Biaxial strain in the (001) plane required for a target maximum zone-centre phonon frequency without LO shift of SiCN2 (Pmn2_1)

The biaxial strain in the (001) plane is sought at which SiCN2 (Pmn2_1) has a maximum zone-centre phonon frequency without LO shift of 1131.69 cm⁻¹ within 2.00 cm⁻¹. Each run is a PBEsol calculation in the unnamed plane-wave code. The accessible settings are limited to 0, +1, +2 and +3 %.

A first run at 0 % yields 1159.48 cm⁻¹. The first run used an extreme setting and gave a value that is too high, which leaves settings on one side only. The next is +1 %, giving 1149.18 cm⁻¹. A straight line through the last two runs reaches the target at about +2.7 %. The nearest available setting, +3 %, gives 1126.53 cm⁻¹. With the target between the results at +1 % and +3 %, the next run at +2 % gives 1138.07 cm⁻¹. No setting meets the tolerance. The target 1131.69 cm⁻¹ lies between the results for +2 % and +3 %, but neither is close enough. The nearest is +3 %, with 1126.53 cm⁻¹. Linear interpolation reaches the target at about +2.6 %.